Task: among 10 crystals with the cubic Laves structure, find one with a maximum zone-centre phonon frequency without LO shift of 208.60 cm⁻¹, within 10.00 cm⁻¹. Method: r2SCAN. Program: the unnamed code. One candidate per run.

Earlier calculations give the volume per atom of each candidate. The table lists them.

| candidate | volume per atom (Å³) |
|---|---|
| LuAl2 | 19.048 |
| NaIn2 | 27.320 |
| LaNi2 | 16.285 |
| ThCo2 | 15.375 |
| NaAu2 | 20.164 |
| V2W | 14.059 |
| TaBe2 | 11.485 |
| Li2Mg | 20.020 |
| TaNb2 | 18.499 |
| NbZn2 | 14.722 |

Earlier data on crystals with the cubic Laves structure: volume per atom and maximum zone-centre phonon frequency without LO shift mostly move in opposite directions. So a larger volume per atom points to a lower maximum zone-centre phonon frequency without LO shift. This guides the selection.

Run 1 is for TaNb2. It gives 351.93 cm⁻¹.

This is too high. The next choice is NaAu2, whose volume per atom is larger, at 20.164 Å³. It gives 203.57 cm⁻¹.

It meets the target of 208.60 cm⁻¹ within the tolerance. The search stops after two runs.